The question addressed here is which pressure brings the lattice parameter c of TiSnSeO2 (Pmm2) to 4.027 Å, to within 0.040 Å, and it is answered by a series of PBEsol calculations with GPAW. Only the settings 0, 5, 10, 15 and 20 GPa are admissible in the runs, which means that the search proceeds over these values alone.

Starting at 0 GPa, we obtain 4.592 Å. As the current result is too high and pressure usually shortens the lattice parameters, the search continues on the side this indicates, with 5 GPa. That run gives 4.033 Å. That is close enough to the target, so the search stops at this point, having taken two runs.